Which of 13 crystals that contain oxygen has a volume per atom of 12.5 Å³, within 0.3 Å³? To find out, we calculate the volume per atom with PBEsol in GPAW, one candidate at a time. Here are the candidates with their mean atomic mass, which is known in advance.

```
candidate                  mean atomic mass (u)
MgO (P6_3/mmc)                             20.2
MgZn2O3 (R3)                               33.8
BaAg2O2 (P-3m1)                            77.0
BaSeO4 (F-43m)                             46.7
Ba2NbFeO6 (Fm-3m)                          51.9
LaAl2BiO6 (P4_2/mcm)                       49.8
BaSrSnPbO6 (F-43m)                         64.7
SnSiO3 (R3m)                               39.0
HfSi2GeO8 (C2/m)                           36.3
Al2O3 (R-3c)                               20.4
BiFeO3 (cubic perovskite)                  62.6
AlInCO (P6_3mc)                            42.5
Sr2CuSO6 (I4/m)                            36.7
```

For crystals that contain oxygen, earlier results show that the mean atomic mass and the volume per atom mostly rise together, so that a higher mean atomic mass goes with a larger volume per atom. We used this trend to pick the next candidate.

1. We begin the search with MgO and obtain a volume per atom of 11.1 Å³.
2. That is too low. The next candidate should have a higher mean atomic mass, so we choose MgZn2O3, with 33.8 u, and obtain 11.8 Å³.
3. From a linear estimate based on the last two results, a mean atomic mass of about 47.4 u should reach the target. The best match left is BaSeO4, at 46.7 u, which gives 18.1 Å³.
4. Drawing a straight line through the last two results, we expect the target near a mean atomic mass of 35.2 u. The closest remaining candidate is HfSi2GeO8 (36.3 u), which yields 9.4 Å³.
5. A straight line through the last two results puts the target at a mean atomic mass of about 40.0 u. Of the candidates left, SnSiO3 comes nearest, with 39.0 u, and it gives 10.0 Å³.
6. We need to bring the value up, so the next crystal should have a higher mean atomic mass. We pick AlInCO (42.5 u) and get 12.3 Å³.

This is the crystal we were looking for, so the search ends here after six runs.